### Searching films with (110) faces for a target band gap

Which of these 17 films with (110) faces has a band gap of 1.81 eV, within 0.20 eV? I calculated the band gap with HSE06 in the unnamed code, one candidate at a time. The table below gives the mean nearest-neighbour distance of each candidate, taken from earlier calculations.

| candidate | crystal structure | film | mean nearest-neighbour distance (Å) |
|---|---|---|---|
| SiO2(110) | rutile | 8.9 Å | 1.73 |
| Bi2SeO6(110) | Ccce | 10.7 Å | 1.87 |
| SrGeF6(110) | Fm-3m | 5.9 Å | 1.86 |
| GaAlSb2(110) | I-42d | 17.4 Å | 2.65 |
| MgSiO3(110) | Cmcm | 10.3 Å | 1.80 |
| Ca2Ge3O8(110) | C2/m | 10.3 Å | 1.87 |
| NiMoO4(110) | Cmcm | 14.1 Å | 1.79 |
| LaTaO4(110) | Cmc2_1 | 3.8 Å | 1.95 |
| ZnCN2(110) | I-42d | 15.5 Å | 1.40 |
| GaAlAs2(110) | I-42d | 18.0 Å | 2.45 |
| HgZnTe2(110) | I-42d | 6.7 Å | 2.65 |
| YTaO4(110) | C2/c | 14.2 Å | 1.95 |
| Ba2Sn3O8(110) | C2/m | 5.7 Å | 2.10 |
| Ba4P2O(110) | Cmce | 6.5 Å | 2.74 |
| SnO2(110) | Pbcn | 11.0 Å | 2.01 |
| Sr2ZnAsP(110) | Cmc2_1 | 8.2 Å | 2.59 |
| Mg2V2O7(110) | C2/m | 10.1 Å | 1.75 |

In earlier results for films with (110) faces, the band gap is mostly smaller when the mean nearest-neighbour distance is larger. This trend guides the choice.

For LaTaO4(110), the first one I calculated, the band gap is 5.57 eV. Above the target, so I went to a larger mean nearest-neighbour distance. Ba4P2O(110) (2.74 Å) gives 1.28 eV. To bring the value up I chose GaAlSb2(110), with a smaller mean nearest-neighbour distance (2.65 Å). It gives 1.16 eV. The result for GaAlSb2(110) moved away from the target, against the rule of thumb, so mean nearest-neighbour distance is not all that counts. I continued the search. To bring the value up I chose Sr2ZnAsP(110), with a smaller mean nearest-neighbour distance (2.59 Å). It gives 1.61 eV. This crystal is the match, and the search is finished after four runs.